Finding the biaxial strain in the (0001) plane at which SiC (P6_3mc) reaches a target mean nearest-neighbour distance

To answer at which biaxial strain in the (0001) plane the mean nearest-neighbour distance of SiC (P6_3mc) reaches 1.8995 Å within 0.0030 Å, runs with PBE in GPAW are carried out. Within this work, runs are possible at -3, -1.5, 0, +1.5 and +3 % and at no other settings.

The first run, at +1.5 %, gives 1.9056 Å.

It is known that stretching a crystal usually moves its atoms apart. With the present value too high, the next run therefore uses -1.5 %, which yields 1.8767 Å.

With the target bracketed by the runs at -1.5 % and +1.5 %, the setting 0 % in between is chosen next. The result is 1.8980 Å.

Since this result is close enough to the target of 1.8995 Å, the search ends.